# Screening of crystals that contain indium by band gap

Using HSE06 in VASP 6.6.1, the band gap of 15 crystals that contain indium is calculated one candidate at a time until one lies within 0.10 eV of 0.94 eV. Structural relaxation was done separately, with PBE, before these calculations.

The known mean atomic mass of the candidates is as follows.

\begin{tabular}{lr}
\hline
candidate & mean atomic mass (u) \\
\hline
GaIn2BiO6 (R3) & 60.43 \\
Al3InP4 (P-43m) & 39.96 \\
AlGaIn2N4 (Cm) & 47.80 \\
Sc2AlInO6 (Cm) & 32.77 \\
In4AsP3 (Amm2) & 78.39 \\
Cs2InAgBr6 (Fm-3m) & 96.79 \\
YScIn2N4 (C2/m) & 52.44 \\
LaInCu2O4 (C2/m) & 55.60 \\
InS (Pnnm) & 73.44 \\
In2AsP (Pmm2) & 83.88 \\
YIn2N3 (P-3m1) & 60.09 \\
GaInAsN (P3m1) & 68.37 \\
GaIn2SbN2 (P3m1) & 74.86 \\
AlGaInSb3 (P3m1) & 96.13 \\
LiInTe2 (P3m1) & 94.24 \\
\hline
\end{tabular}

Earlier results for crystals that contain indium show that those with a higher mean atomic mass mostly have a smaller band gap. This trend guides the choice of candidates.

1. A first calculation for Al3InP4 gives 2.46 eV.
2. Being above the target, this calls for a higher mean atomic mass. GaIn2BiO6, at 60.43 u, gives 3.14 eV.
3. The result for GaIn2BiO6 moved away from the target, against the rule of thumb, so the mean atomic mass is not all that counts. The search continues. Being above the target, this calls for a higher mean atomic mass. LiInTe2, at 94.24 u, gives 0.60 eV.
4. A straight line through the last two results puts the target at a mean atomic mass of about 89.71 u. Of the remaining candidates, In2AsP comes nearest (83.88 u) and gives 0.64 eV.
5. Below the target, the search moves to a lower mean atomic mass and takes In4AsP3 (78.39 u). This gives 0.87 eV.

With a result inside the tolerance, this is the crystal sought, found after five runs.